Calculations with PET-OMat-S, performed in UPET 0.3.1, are used to determine the pressure at which Ga2SbAs (P-4m2) attains a lattice parameter a of 4.188 Å, within 0.002 Å. Runs are restricted to the settings 0, 0.5, 1 and 2 GPa.

The search begins at 0 GPa, where the result is 4.237 Å. At this stage the result was too high. It is known that pressure usually shortens the lattice parameters. Accordingly, the search moved to 1 GPa, where the calculated value was 4.211 Å. Drawing a straight line through the two latest results gives about 1.88 GPa for the target. The run is made at 2 GPa, the nearest available setting, and yields 4.188 Å. This satisfies the tolerance. In total the search comprised three runs.